At which biaxial strain in the (111) plane does the volume per atom of BaReO3 (cubic perovskite) come to 13.324 Å³, within 0.010 Å³? We answer this with PBE runs in Quantum ESPRESSO. The setup allows runs at 0, +0.5, +1 and +1.5 % and at no other settings.

First run at +0.5 %: 13.365 Å³. The value so far is too high. Since stretching a crystal usually gives it more volume, the next run moves to 0 %, which gives 13.294 Å³. The search ends here without a setting that fits. Results for 0 % and +0.5 % lie on either side of 13.324 Å³, and neither is close enough. Of the two, 0 % is closest, giving 13.294 Å³. Interpolating linearly between them gives about +0.21 %.